## Crystals that contain silicon: screening by minimum direct gap

Target: a minimum direct gap of 1.655 eV (within 0.100 eV) among 11 crystals that contain silicon. Candidates are calculated one at a time with AK13 using VASP 6.6.1. All crystal structures are those relaxed with r2SCAN before the present runs.

The mean atomic mass is already known for each candidate:

\begin{tabular}{lr}
\hline
candidate & mean atomic mass (u) \\
\hline
NaCdAgSiS4 (I-4) & 50 \\
CdCu2SiSeS3 (Cm) & 55 \\
CdCu2SiTe3Se (Cm) & 91 \\
SiC (R3m) & 20 \\
Si7Ge (Pmm2) & 34 \\
CdSiO3 (R-3) & 38 \\
SiC (P4\_2/mnm) & 20 \\
SiC (zinc blende) & 20 \\
SiGe3O8 (Pmmm) & 31 \\
Si7Sn (Pmm2) & 39 \\
CdCuAgSiS4 (I-4) & 55 \\
\hline
\end{tabular}

Within crystals that contain silicon, earlier data link a higher mean atomic mass with a smaller minimum direct gap in most cases. This guides the choice, and the rule is not applied beyond crystals that contain silicon. First candidate: Si7Sn, giving 1.287 eV. Too low: the search moves to a lower mean atomic mass, choosing Si7Ge (34 u). The result is 1.682 eV. This crystal is the one that was looked for. No further candidates are checked.